A search over pressure for a chosen mean nearest-neighbour distance of NbAl3 (I4/mmm)

To find the pressure at which NbAl3 (I4/mmm) had a mean nearest-neighbour distance of 2.7019 Å, within 0.0020 Å, a series of PBE calculations was run in VASP. Runs could be performed only at 0, 1.5, 3 and 6 GPa.

A first run was made at 0 GPa and gave 2.7226 Å. The value so far was too high. Since pressure usually brings the atoms closer together, the next run used 1.5 GPa, which gave 2.7125 Å. A straight line through the last two runs reached the target at about 3.1 GPa. The nearest available setting was 3 GPa, which gave 2.7028 Å. The result lay within the tolerance of the target, so the search for 2.7019 Å was complete after three runs.